# Searching over the pressure for a wanted lattice parameter a of Ti5Te4 (I4/m)

We vary the pressure for Ti5Te4 (I4/m). The goal is a lattice parameter a of 10.063 Å, within 0.003 Å. The calculations use PET-OMAD-S in UPET. Only a fixed set of settings is available. These are 0, 0.5, 1 and 1.5 GPa.

We start at 0 GPa. The result is 10.105 Å.

The result so far is too high. We know that pressure usually shortens the lattice parameters. So the next run uses 1 GPa. It gives 10.063 Å. The result agrees with 10.063 Å within the tolerance. The search ends after two runs.